# Tuning the mean nearest-neighbour distance of Ni4GeSn (P-6m2) by pressure

Which pressure gives Ni4GeSn (P-6m2) a mean nearest-neighbour distance of 2.4085 Å? The tolerance is 0.0010 Å. Runs with AM05 in SIESTA settle this. Each run must use one of the settings 0, 2.5, 5 and 7.5 GPa.

The search starts at 0 GPa. The value there is 2.4169 Å. The value so far is too high. It is known that pressure usually brings the atoms closer together. The next setting is chosen on the side this points to. That setting is 5 GPa. It gives 2.3998 Å. By a linear estimate, the target lies near 2.5 GPa. The next run uses 2.5 GPa, which is nearest. It gives 2.4083 Å. The result matches the target of 2.4085 Å within the tolerance. The search stops after three runs.